Among crystals that contain germanium: a crystal with a target minimum direct gap

Here, 8 crystals that contain germanium are candidates. One of them should have a minimum direct gap of 1.97 eV, within 0.08 eV. The candidates are calculated one by one with MGGAC, using VASP 6.6.1. A separate method, r2SCAN, was used earlier to relax the structures.

The table below gives the known mean atomic mass of every candidate.

| candidate | structure | mean atomic mass (u) |
|---|---|---|
| Mg2GeSnSe6 | R3 | 71.38 |
| Ge3Te2Se | I4/mmm | 92.01 |
| Mg2GeSnO6 | R3 | 33.59 |
| Ge3Se4O2 | P1 | 62.86 |
| ZnGeN2 | R-3m | 41.51 |
| Si7Ge | P-4m2 | 33.65 |
| Ge3P4 | P-43m | 48.83 |
| Mg2Ge | antifluorite | 40.41 |

Among crystals that contain germanium, a higher mean atomic mass has mostly been found together with a smaller minimum direct gap. The choice of candidates is guided by this.

For Ge3P4, taken first, a minimum direct gap of 0.87 eV is found. Too low a value is found. Next comes Mg2GeSnO6, whose mean atomic mass is lower, at 33.59 u. The result is 4.60 eV. A straight line through the last two results puts the target at a mean atomic mass of about 44.34 u. Of the crystals left, ZnGeN2 comes nearest, with 41.51 u. It gives 2.01 eV. The target of 1.97 eV is met by this crystal. The search stops here.